At what biaxial strain in the (0001) plane does the mean nearest-neighbour distance of In6As5P (P3m1) come to 2.5981 Å, within 0.0030 Å? To answer this, we ran calculations with r2SCAN in the unnamed code at a sequence of settings. Only the settings -2.4, -1.2, 0, +1.2 and +2.4 % were available for runs, and no values between them have been computed.

The search opened with a run at 0 %, which gave 2.6212 Å. Since stretching a crystal usually moves its atoms apart, and the value found so far was too high, the search shifted to −1.2 %, where the result was 2.6058 Å. Because the last step was too short, we took the next one further in the same direction, to −2.4 %, and obtained 2.5910 Å. With the neighbouring settings −2.4 % and −1.2 % bracketing the target of 2.5981 Å but neither result within the tolerance, the search concluded without success. Of the two, −2.4 % came nearest, at 2.5910 Å. Linear interpolation between them gives an estimate of about −1.8 %.